### Search over biaxial strain in the (0001) plane for the density of CrWN2 (P-6m2)

At which biaxial strain in the (0001) plane does CrWN2 (P-6m2) have a density of 12.27 g/cm³? Tolerance 0.02 g/cm³. Runs use PBEsol in VASP. The available settings are -1.5, -1, -0.5 and 0 %. Nothing in between can be run.

First run at 0 %: 12.02 g/cm³.

The result is too low. From physics, stretching a crystal usually lowers its density. So the search goes to −1 %. It gives 12.21 g/cm³.

By a straight line through the last two points, the target lies at about −1.32 %. The run at −1.5 %, the closest setting available, gives 12.30 g/cm³.

The search ends here. The results for −1.5 % and −1 % bracket 12.27 g/cm³, but both miss the tolerance. −1.5 % comes closest with 12.30 g/cm³. A line through the two results hits 12.27 g/cm³ near −1.33 %.